# Control of the mean nearest-neighbour distance of ScAlN2 (P3m1) through the biaxial strain in the (0001) plane

Calculations with VASP 6.6.1 at the LAK level were used to find the biaxial strain in the (0001) plane for which the mean nearest-neighbour distance of ScAlN2 (P3m1) lies within 0.001 Å of 1.940 Å. Only a fixed set of settings could be run, namely -4.5, -3, -1.5 and 0 %.

A first run at 0 % resulted in 1.948 Å. It is known that stretching a crystal usually moves its atoms apart. Because the current value was too high, this pointed to −3 % as the next setting, and the run there gave 1.933 Å. A linear estimate from the last two results puts the target near −1.6 %. I used the closest available setting, −1.5 %, which gave 1.940 Å. This falls within the tolerance, and the search was complete.

The table below collects each of these runs in chronological order.

| strain (%) | mean nearest-neighbour distance (Å) |
|---|---|
| 0 | 1.948 |
| −3 | 1.933 |
| −1.5 | 1.940 |